**Share of As replaced by P and the lattice parameter c of AlGaSbAs (P3m1)**

Calculations with PET-MAD-S 1.6+D3(BJ) in UPET are used to identify the share of As replaced by P that brings the lattice parameter c of AlGaSbAs (P3m1) to 6.80 Å, within 0.01 Å. The set of permitted settings comprises 0, 33.3, 66.7 and 100 % and nothing beyond these.

The first run, at 0 %, gives 6.87 Å. The search began at the edge of the range of settings, where the computed value proved too high. All remaining candidates lie on a single side, and among them 33.3 % is examined next, with a result of 6.83 Å. The last two runs, joined by a straight line, indicate the target at roughly 58 %. The closest setting that can be used is 66.7 %, where the result is 6.80 Å. With this result the target of 6.80 Å is met within the tolerance, and the search is complete.

The runs described above are listed in the following table in the order in which they were carried out.

| share replaced (%) | c (Å) |
|---|---|
| 0 | 6.87 |
| 33.3 | 6.83 |
| 66.7 | 6.80 |